Finding the strain along [010] under uniaxial stress that gives Ga4AsP3 (Cm) the wanted mean nearest-neighbour distance

The mean nearest-neighbour distance of Ga4AsP3 (Cm) depends on the strain along [010] under uniaxial stress. Target: 2.3927 Å, tolerance 0.0004 Å. Each run is a PBE calculation in VASP. Results can be obtained only for -3, -1.5, 0, +1.5 and +3 %.

At 0 %, the first calculation gives 2.3918 Å. It is known that stretching a crystal usually moves its atoms apart. The value is too low, so +3 % is the next setting. It gives 2.3948 Å. The last two points, joined by a straight line, hit the target near +0.9 %. Next run: +1.5 %. Result: 2.3939 Å. No setting meets the tolerance. The target 2.3927 Å lies between the results for 0 % and +1.5 %, two neighbouring settings. Neither is close enough. The nearest is 0 %, with 2.3918 Å. A straight line between the two results reaches the target at about +0.6 %.